Let us find, among 8 crystals of space group R3m, one whose band gap is 1.02 eV within 0.07 eV. We calculate the candidates one by one with PBEsol in GPAW. Here is the formation energy of each candidate, taken from earlier calculations.

| candidate | formation energy (eV/atom) |
|---|---|
| CaScTlN2 | −0.90 |
| HfTiSiN | −1.15 |
| AgBiS2 | −0.12 |
| SiGe2C | 0.47 |
| GeSn3O8 | −1.29 |
| CdZnS2 | −0.71 |
| Ga2BiAs | −0.08 |
| Mn2CdNiSb2 | 0.20 |

Earlier results for crystals of space group R3m show that those with a higher formation energy mostly have a smaller band gap. We use this to guide the choice.

First up is AgBiS2, with a result of 1.43 eV.

Since the result exceeds the target, the next candidate has a higher formation energy. This is Mn2CdNiSb2 (0.20 eV/atom), which gives 0.00 eV.

From the last two results, a straight line points to a formation energy of about −0.03 eV/atom. Among those left, Ga2BiAs is closest with −0.08 eV/atom. The calculation gives 0.00 eV.

At this point the exercise has a clear outcome. Following the rule, the wanted crystal should have a formation energy from −0.12 eV/atom to −0.08 eV/atom, but no untried candidate lies in that interval. Of the crystals we did compute, AgBiS2 came nearest, with 1.43 eV. In all, the search took three runs.